The runs below search 11 crystals that contain sulfur for one with a shear modulus of 19.03 GPa, within 0.70 GPa. Candidates are taken in turn, and each is calculated with PET-MAD-S 1.6+D3(BJ) in UPET.

For each candidate, the volume per atom is already available from earlier calculations and is collected in the table that follows.

| candidate | structure | volume per atom (Å³) |
|---|---|---|
| Zn4HgSe2S3 | R3m | 21.7 |
| In4TeS3 | Pm | 25.8 |
| PtSnSe2S2 | C2/m | 22.9 |
| Mo3Se2S4 | Cm | 18.8 |
| Zr4Hf3SnS16 | C2/m | 22.7 |
| CaZrS3 | R32 | 23.5 |
| W3Se2S4 | Cm | 18.7 |
| Zn4Te2SeS | Amm2 | 24.3 |
| Zn3TeSeS | Cm | 23.0 |
| Hg5Se2S3 | R3m | 27.1 |
| Li6La2SeC2S | Cm | 14.9 |

Since earlier results for crystals that contain sulfur show that those with a larger volume per atom mostly have a lower shear modulus, the volume per atom served as a guide in choosing the next candidate.

For Zr4Hf3SnS16, the first crystal tried, the result is 23.35 GPa. Being above the target, this calls for a larger volume per atom. The next candidate is therefore Zn4Te2SeS, whose volume per atom of 24.3 Å³ leads to 26.77 GPa. With Zn4Te2SeS, the result moved the wrong way despite the rule of thumb, so other factors besides the volume per atom play a part. The search is continued. Since the value lies above the target, the search moves to a larger volume per atom and takes Hg5Se2S3 (27.1 Å³), which yields 12.26 GPa. A linear estimate from the last two results suggests a volume per atom of about 25.8 Å³. Among the crystals not yet calculated, In4TeS3 is the closest, at 25.8 Å³, and its result is 18.64 GPa. With this the search ended, since this crystal meets the target of 19.03 GPa, after four runs in total.